Among 8 crystals that contain nitrogen, we look for a refractive index at 589 nm with excitons of 1.915, within 0.020. Calculations with G0W0+BSE in VASP 6.6.1 handle one candidate at a time. The crystal structures were relaxed beforehand with HSE06+D3. For each candidate, the energy of the first bright exciton comes from earlier calculations. They are listed below.

| candidate | structure | first bright exciton (eV) |
|---|---|---|
| TeH4CN2 | Pnma | 3.930 |
| CuCN | R3m | 3.525 |
| H4CSN2 | Pmc2_1 | 5.402 |
| H4CN2O | P-42_1m | 7.012 |
| H4SeCN2 | Pmc2_1 | 4.904 |
| AgCN | R3m | 5.134 |
| H4CN2O | Pnma | 6.645 |
| AuCN | R3m | 4.848 |

Earlier results for crystals that contain nitrogen show a pattern. Those with a higher energy of the first bright exciton mostly have a lower refractive index at 589 nm with excitons. That helps steer the search. The first candidate is CuCN. Its refractive index at 589 nm with excitons comes out at 2.072. That is too high, so the next candidate should have a higher energy of the first bright exciton. The choice is H4SeCN2, whose energy of the first bright exciton is 4.904 eV. It gives 1.800. Following a straight line through the last two points leads to an energy of the first bright exciton of about 4.321 eV. Among the remaining crystals, TeH4CN2 is closest, at 3.930 eV. It yields 1.904. That result is close enough to the target of 1.915. The search ends with this crystal.